The question is which of 14 crystals of space group Immm has a Young's modulus of 591.0 GPa, within 10.0 GPa. The Young's modulus was calculated for one candidate at a time, with r2SCAN in the unnamed code.

The volume per atom of each candidate is known from earlier calculations and is listed below.

| candidate | volume per atom (Å³) |
|---|---|
| Sc4GaN5 | 11.02 |
| IrRu3O8 | 10.44 |
| KAg2Cl3 | 24.08 |
| MoB4 | 8.49 |
| Sc4AlN5 | 10.81 |
| Sc4InN5 | 11.63 |
| HfVSn2O8 | 11.67 |
| Li2Ag2SO | 17.14 |
| Lu2YN3 | 13.75 |
| SiGeSn2O8 | 10.25 |
| Ir3RuO8 | 10.56 |
| ZrHf2Si4SnO16 | 10.11 |
| In2Se3 | 26.61 |
| AlIn2Fe3Co6 | 12.52 |

Earlier results for crystals of space group Immm show that those with a larger volume per atom mostly have a lower Young's modulus, and this is used to guide the choice of candidates. The first candidate is SiGeSn2O8, with a calculated Young's modulus of 323.9 GPa. Since the result is below the target, I chose a crystal with a smaller volume per atom, namely MoB4 (8.49 Å³), which gave 588.9 GPa. With this result, the crystal sought has been found, after two runs.